The aim is to find the pressure at which Al2BAsN4 (Cm) has a lattice parameter a of 10.839 Å (tolerance 0.008 Å). Calculations were run with PET-OMAD-S in UPET 0.3.1. The available settings are limited to 0, 2, 4 and 6 GPa.

At 0 GPa, the starting point, the result is 10.898 Å. The value so far is too high. Since pressure usually shortens the lattice parameters, the next run used 4 GPa, which gave 10.794 Å.

The last two runs, joined by a straight line, point to about 2.3 GPa. Taking the nearest available setting, 2 GPa, gives 10.844 Å. That lies close enough to 10.839 Å, and the search stops after three runs.